We look for a crystal with a band gap of 2.84 eV, within 0.20 eV, among 11 crystals of four elements, calculating one candidate after another with HSE06 in VASP. The structures used here come from an earlier relaxation with r2SCAN, a different method from the one used for the values. For every candidate, the mean atomic mass is known in advance:

```
candidate    structure  mean atomic mass (u)
BaHfN2O8         P-3m1                 39.32
AlGaInSb3         P3m1                 96.13
NaLi2LaBi2       P-3m1                 98.96
NaCu2SbS4        I-42m                 50.01
AlInSbAs         P-4m2                 84.62
Ba4Ti3SnS12       I4mm                 59.82
Sc4ZnCdO8        F-43m                 34.69
TaNbAg2O6          R-3                 58.56
Hf2TiSnO8        I-42m                 54.30
Sr2HfTiO6        Fm-3m                 49.76
V2AlBiO8           P-1                 38.82
```

For crystals of four elements, past results indicate that the mean atomic mass and the band gap tend to move in opposite directions. A higher mean atomic mass therefore points to a smaller band gap, which informs the next choice. The first candidate is AlInSbAs, with a band gap of 0.81 eV. Since the value is below the target, a crystal with a lower mean atomic mass comes next. TaNbAg2O6, whose mean atomic mass is 58.56 u, yields 2.84 eV. This crystal is the one the search set out to find.